Using PBEsol+D3(BJ) in SIESTA, we calculate the ionisation energy of 12 films that contain zinc one after another until one reaches 4.03 eV within 0.09 eV. The structures come from a prior relaxation with PBEsol.

We collect the band gap of the candidates, taken from earlier calculations, in the following table.

| candidate | crystal structure | film | band gap (eV) |
|---|---|---|---|
| ZnCd3Se4(010) | Cm | 8.4 Å | 1.85 |
| Zn3Hg3Te2Se4(100) | – | 11 Å, Te at the surface | 0.67 |
| ZnSiCS(11-20) | R3m | 6.6 Å | 1.08 |
| Mg3ZnO4(010) | C2/m | 4.5 Å | 0.69 |
| ZnSnO3(0001) | R-3 | 9.4 Å | 2.23 |
| Zn4HgS5(11-20) | R3m | 3.8 Å | 2.70 |
| MgZnCd3Te5(11-20) | R3m | 4.5 Å | 2.49 |
| K4ZnAs2(11-20) | R-3m | 14.2 Å | 0.44 |
| ZnCdTe2(11-20) | R3m | 8.8 Å | 1.84 |
| Zn3Hg3Se4S2(100) | – | 11 Å, S at the surface | 1.17 |
| InGaZnO4(11-20) | R3m | 8.3 Å | 1.49 |
| ZnHgSe2(100) | – | 11 Å, Se at the surface | 1.09 |

In earlier results for films that contain zinc, the ionisation energy is mostly higher where the band gap is larger. This guides which candidate we examine next.

1. For K4ZnAs2(11-20), the first candidate, we obtain an ionisation energy of 2.32 eV.
2. Since the result is too low, the next candidate has a larger band gap. For InGaZnO4(11-20) (1.49 eV), we obtain 6.13 eV.
3. The last two results place the target at a band gap of about 0.91 eV on a straight line. Nearest among the remaining crystals is ZnSiCS(11-20) (1.08 eV), which gave 4.88 eV.
4. A linear estimate from the last two points suggests a band gap near 0.80 eV. The closest remaining candidate is Mg3ZnO4(010), at 0.69 eV, giving 3.98 eV.

This crystal meets the requirement, and no further candidates need checking.